# Dependence of the density of CaSe (rock salt) on share of Se replaced by Te

This search determines the share of Se replaced by Te that brings the density of CaSe (rock salt) to 4.12 g/cm³ (tolerance 0.03 g/cm³). Each run is a PBEsol calculation in VASP. Runs are available only at 0, 25, 50, 75 and 100 %.

The first run, at 100 %, gives 4.45 g/cm³. The first result, obtained at the outermost setting, exceeds the target. All remaining settings therefore lie in one direction, and the next run, with 75 %, gives 4.32 g/cm³.

The last two results, joined by a straight line, point to about 37 %. We run the nearest available setting, 25 %, and obtain 4.04 g/cm³. A straight line through the last two runs reaches the target at about 39 %. The nearest available setting, 50 %, gives 4.18 g/cm³. Neither 25 % nor 50 % gives a result within the tolerance, although the target of 4.12 g/cm³ falls between them. These are neighbouring settings, so no other choice remains. The closest result is 4.18 g/cm³, for 50 %, and a straight line between the two points reaches the target at about 39 %.